Which strain along [111] under uniaxial stress gives GaN (zinc blende) a volume per atom of 11.763 Å³, to within 0.009 Å³? Runs with PBE in VASP settle the question. Only the settings 0, +0.75, +1.5 and +2.25 % are available for runs.

At +1.5 %, the first calculation yields 11.888 Å³. So far the result is too high. We know that stretching a crystal usually gives it more volume. This tells us which side to search, and the next run uses +0.75 %, which gives 11.828 Å³. The last two runs, joined by a straight line, suggest about −0.06 %. The closest available choice is 0 %, and it yields 11.769 Å³. That meets the target within the tolerance. The search ends here, after three runs.

All runs from the steps above appear in the next table, in the order in which they were made.

```json
[
  {"strain (%)": 1.5, "volume per atom (Å³)": 11.888},
  {"strain (%)": 0.75, "volume per atom (Å³)": 11.828},
  {"strain (%)": 0, "volume per atom (Å³)": 11.769}
]
```